## Biaxial strain in the (100) plane required for a target volume per atom in RuO4 (C2/c)

For RuO4 (C2/c), the biaxial strain in the (100) plane giving a volume per atom of 15.316 Å³, within 0.020 Å³, was sought. The runs used PET-MAD-S 1.6+D3(BJ) in UPET. Runs were available for -1.5, -0.75, 0, +0.75 and +1.5 %, and only for these.

The search began at 0 %, which gave 15.182 Å³.

The value so far was too low. Because stretching a crystal usually gives it more volume, the next run used +1.5 %, which gave 15.427 Å³.

Taking a straight line through the previous two runs, the target lay at about +0.82 %. +0.75 % was the nearest setting available and gave 15.307 Å³.

This was within the tolerance, and the search ended after three runs.